We looked for the pressure at which the lattice parameter a of Cu2HgSiSe4 (I-4) comes to 5.58 Å, give or take 0.01 Å. All runs were done with PBE+D3 in SIESTA. The available runs cover 0, 1, 2 and 4 GPa, and nothing in between or beyond.

The search begins at 0 GPa, with a result of 5.68 Å. The value so far is too high. Since pressure usually shortens the lattice parameters, the next setting to try is 2 GPa, which gives 5.62 Å. A linear estimate from the last two runs points to about 3.3 GPa. We use 4 GPa, the closest setting available, and get 5.58 Å. This lands within the tolerance around the target of 5.58 Å, so no further runs are needed.